# Volume per atom of TiCo2Sn (Heusler) as a function of pressure

PBE calculations in GPAW 26.7.0 locate the pressure that gives TiCo2Sn (Heusler) a volume per atom of 13.991 Å³, within 0.020 Å³. The available runs cover 0, 1.5, 3 and 4.5 GPa and no settings in between.

The search begins at 0 GPa, which gives 14.100 Å³. The current result is too high, and pressure lowers the volume per atom. The search therefore tries 1.5 GPa next and obtains 13.977 Å³. This is close enough to 13.991 Å³ to meet the tolerance, so no further runs follow.